## Search over the share of N replaced by As for a target lattice parameter a of BN (zinc blende)

To locate the share of N replaced by As giving a lattice parameter a of 3.6021 Å (within 0.0600 Å) for BN (zinc blende), a series of PBEsol calculations was run in VASP 6.6.1. The grid of settings comprised 0, 25, 50, 75 and 100 % only.

A first calculation was made at 25 % and gave 3.9460 Å.

Since the value was above the target and one run gave no indication of direction, a second calculation was performed at 0 %, yielding 3.6076 Å.

The result met the target of 3.6021 Å within the tolerance, so no further runs were made.